This study identifies, by calculation, the biaxial strain in the (0001) plane required for the minimum direct gap of ScGe2SbTe5 (P3m1) to equal 3.852 eV within 0.005 eV. All runs use M11 as implemented in VASP. Structural relaxation was carried out beforehand at the r2SCAN+rVV10 level. Runs are available exclusively at -2, -1, 0 and +1 %, and no intermediate settings were examined.

The search begins at 0 %, where the value is 3.833 eV. The value is too low. Since one run alone does not show which way to proceed, a further run is made at -2 %, which yields 3.757 eV. The last step went the wrong way, so +1 %, on the other side, is tried next, returning 3.849 eV. As this matches 3.852 eV within the tolerance, the procedure is complete after three runs.